## The biaxial strain in the (001) plane that gives ZrTi7N4 (Cm) a chosen strain normal to the plane

This entry finds the biaxial strain in the (001) plane at which the strain normal to the plane of ZrTi7N4 (Cm) reaches -0.96 %, within 0.20 %. Calculations with PBEsol in VASP supply each value. Only the settings -2, -1, +1 and +2 % are available for this search.

Starting at +2 %, the calculation gives -1.88 %. So far the result is too low, and a crystal that is stretched in a plane usually gets thinner across it. The next run therefore uses -1 % and yields 1.03 %. A straight line through the two latest results meets the target near +1.1 %. The closest available setting is +1 %, which gives -0.99 %. The value falls within the tolerance of the target, which ends the search.